# Finding the biaxial strain in the (0001) plane at which LaYAl2O6 (R32) reaches a target mean nearest-neighbour distance

Question: at which biaxial strain in the (0001) plane does the mean nearest-neighbour distance of LaYAl2O6 (R32) reach 1.978 Å, within 0.001 Å? Calculations with MACE-MPA-0 in MACE answer it. Runs are possible only at -2.4, -1.6, -0.8 and 0 %.

We start at 0 % and get 2.005 Å. The current result is too high. It is known that stretching a crystal usually moves its atoms apart. This points to -0.8 %, which gives 1.996 Å. The linear estimate from the last two runs is about -2.40 %. We run at -2.4 %, the closest available setting, and get 1.978 Å. With this result inside the tolerance, the search ends. It takes three runs in all.